To find the biaxial strain in the (0001) plane that brings the mean nearest-neighbour distance of AlBPN (P3m1) to 1.769 Å (tolerance 0.002 Å), we ran a series of PBE calculations in CP2K. Only the settings -3, -2, -1 and 0 % are accessible in the present set of runs.

At 0 %, the initial calculation yields 1.780 Å.

At this stage the result was too high. It is known that stretching a crystal usually moves its atoms apart, so -2 % was chosen next, giving 1.764 Å.

A straight line through the last two runs reaches the target at about -1.4 %. The nearest available setting, -1 %, gives 1.772 Å.

The search ended without a match. Although the target of 1.769 Å falls between the results for -2 % and -1 %, which are adjacent settings, both lie outside the tolerance. Of the two, -1 % comes closest (1.772 Å). A straight line between them reaches the target at roughly -1.4 %.